At which biaxial strain in the (010) plane does the minimum direct gap of InTlTeSe (Ima2) come to 0.334 eV, within 0.010 eV? Calculations with PBEsol in GPAW answer this. The data set covers -2, -1, 0, +1 and +2 % and no intermediate settings.

The search opens with a run at 0 %, which gives 0.269 eV. One run cannot show the direction, and this one came out too low. The next run, at −1 %, gives 0.221 eV. A straight line through the last two runs reaches the target at about +1.4 %. The nearest available setting is +1 %, which gives 0.327 eV. Since this lies within the tolerance of the target, no further runs are needed.